For HfGeTe4 (Cmc2_1), the biaxial strain in the (010) plane is to be found at which the volume per atom comes to 28.017 Å³, with a tolerance of 0.030 Å³. The runs are done with PBE+D3(BJ) in GPAW. Runs may be carried out at -0.75, 0, +0.75 and +1.5 %, and at no other settings.

At +0.75 %, a value of 28.232 Å³ is found in the first run.

It is known that stretching a crystal usually gives it more volume. With the current value too high, the search was therefore moved to 0 %, which gave 28.000 Å³.

The result lies close enough to the target, and no further runs are needed. In total, two runs were made.

By interpolation between runs, the exact value of 28.017 Å³ corresponds to about +0.055 %.